Among 12 crystals that contain tungsten, I looked for one with a density of states near the Fermi level of 0.393 states/eV per atom (within 0.010 states/eV per atom), calculating the candidates one after another with MS2 in VASP.

Earlier calculations already give the mean nearest-neighbour distance for every candidate, as listed here:

```
candidate  structure  mean nearest-neighbour distance (Å)
WB2           P6/mmm                                1.954
NbWSiGe         Pmm2                                2.565
TaNbWC3         P3m1                                2.200
WAs           I4_1md                                2.537
NbWO4          I-4m2                                2.002
TaW2Mo        P4/mmm                                2.747
Ta3W5           Pmmm                                2.743
Ir3Ru3W2       P-6m2                                2.679
VWO4           I-4m2                                1.938
TaW2MoP4        Amm2                                2.460
TaNbW2        P4/mmm                                2.778
W3Mo2           Fmmm                                2.725
```

Earlier results for crystals that contain tungsten show that those with a larger mean nearest-neighbour distance mostly have a higher density of states near the Fermi level, which helps guide the choice of the next candidate.

1. Ir3Ru3W2 was calculated first and gives a density of states near the Fermi level of 0.429 states/eV per atom.
2. The result is too high, so a crystal whose mean nearest-neighbour distance is smaller comes next. That is NbWSiGe (2.565 Å), which gives 0.517 states/eV per atom.
3. The result for NbWSiGe moved away from the target, against the rule of thumb, so the mean nearest-neighbour distance is evidently not all that matters. The search continues regardless. Being too high, this calls for a candidate with a mean nearest-neighbour distance that is smaller. TaNbWC3, at 2.200 Å, gives 0.387 states/eV per atom.

Since this meets the target value 0.393 states/eV per atom, the search is finished.